The task is to find a crystal with a minimum direct gap of 2.408 eV among 12 crystals of three elements. A result within 0.080 eV counts. We run PBEsol in SIESTA, one candidate at a time. Before we start, here is the volume per atom of each candidate, taken from earlier calculations.

| candidate | structure | volume per atom (Å³) |
|---|---|---|
| Zn3CdTe4 | Pmm2 | 30.100 |
| Na5LiF6 | C2/m | 11.754 |
| Mg2GeO4 | spinel | 10.249 |
| Ag3PS4 | Pmn2_1 | 20.610 |
| Zr2Pb3O7 | I4/mmm | 15.038 |
| RbTaO3 | cubic perovskite | 13.005 |
| GaInN2 | R3m | 13.643 |
| HfGe3O8 | Cm | 11.996 |
| Ga5As3P2 | R3m | 22.012 |
| ScAuO2 | P6_3/mmc | 13.638 |
| Na2NiO2 | Immm | 12.235 |
| KLaTe2 | R-3m | 37.477 |

For crystals of three elements, past results show a trend. When the volume per atom is larger, the minimum direct gap is mostly smaller. We let this guide the search.

Our first calculation is for Ga5As3P2. It gives 0.855 eV. Since the value is too low, a crystal with a smaller volume per atom is chosen next. This is GaInN2, with 13.643 Å³, and it gives 0.200 eV. Against expectation, GaInN2 moved us away from the target. The volume per atom does not settle everything. We continue the search. To bring the value up, the next candidate has a smaller volume per atom: Mg2GeO4 (10.249 Å³). The result is 2.903 eV. From a straight line through the last two results, we expect the target near a volume per atom of 10.871 Å³. Among those left, Na5LiF6 is nearest, with 11.754 Å³. There we get 6.353 eV. This is a setback. Na5LiF6 took us away from the target, against the rule of thumb. The volume per atom alone does not decide the result. We go on. Since the value exceeds the target, the next candidate should have a larger volume per atom. This is ScAuO2, at 13.638 Å³, which yields 2.058 eV. Draw a straight line through the last two results. It puts the target at a volume per atom of about 13.484 Å³. Of the candidates left, RbTaO3 comes nearest, at 13.005 Å³. It gives 2.446 eV. Target met. The result for RbTaO3 is 2.446 eV. The search took six runs in all.